# Finding the strain along [100] under uniaxial stress that gives Ba2ZrTiO6 (Amm2) a chosen volume per atom

The aim here is to find the strain along [100] under uniaxial stress that gives Ba2ZrTiO6 (Amm2) a volume per atom of 14.032 Å³, within 0.006 Å³. All runs use PET-MAD-S 1.6, in UPET. The available runs are limited to -1, -0.5, 0, +0.5 and +1 %.

A first run is made at 0 %. The result is 14.063 Å³. So far the value is too high. It is known that stretching a crystal usually gives it more volume. The search therefore moves to -0.5 %, which gives 14.034 Å³. That is within the tolerance, so no further run is needed.